# MgGeP2 (I-42d): the strain along [001] under uniaxial stress for a given volume per atom

The task is to find the strain along [001] under uniaxial stress at which MgGeP2 (I-42d) has a volume per atom of 21.99 Å³, within 0.01 Å³. The calculations use PBEsol in the unnamed plane-wave code. The available settings are limited to 0, +0.8, +1.6 and +2.4 %.

The search begins at 0 %, which gives 21.94 Å³.
So far the value is too low. It is known that stretching a crystal usually gives it more volume. This points to +0.8 % as the next setting. The result is 21.98 Å³.
This matches the target of 21.99 Å³ within the tolerance. The search stops here.